### A target density among crystals that contain magnesium

Which of 12 crystals that contain magnesium has a density of 5.71 g/cm³, within 0.09 g/cm³? Calculations with PBEsol+D3 in GPAW 26.7.0, one candidate at a time, can find out. Already on hand for all candidates is the mean atomic mass, given below.

```
candidate     structure  mean atomic mass (u)
MgCdS2            P-4m2                 50.21
MgO           rock salt                 20.15
MgSiAs2            P3m1                 50.56
Mg3ZnSe4          P-43m                 56.77
LiMgAs     half-Heusler                 35.39
MgAlGaSe4           I-4                 62.41
LiMgBi     half-Heusler                 80.08
MgPbAs2            P3m1                 95.34
MgGeAs2            P3m1                 61.69
MgF2             rutile                 20.77
MgSnAs2            P3m1                 73.21
MgZnO2           P4/mmm                 30.42
```

Guided by earlier results for crystals that contain magnesium, the search relies on the finding that those with a higher mean atomic mass mostly show a higher density.

1. A calculation for LiMgAs opens the search and yields 3.10 g/cm³.
2. Since the value is below the target, MgPbAs2 follows, its mean atomic mass of 95.34 u being higher. It returns 5.65 g/cm³.

This is the crystal the search was looking for, found after two runs.